Task: find the biaxial strain in the (001) plane at which the strain normal to the plane of SrCaRu2O6 (I-42m) reaches -2.47 %, within 0.30 %. Calculations use MACE-MPA-0 in MACE. Runs are possible at -2.4, -1.2, +1.2 and +2.4 % only.

First run, at +1.2 %: -1.31 %.
The value so far is too high. Since a crystal that is stretched in a plane usually gets thinner across it, the next setting is +2.4 %. It gives -2.50 %.
The result is close enough to -2.47 %. The search ends here, after two runs.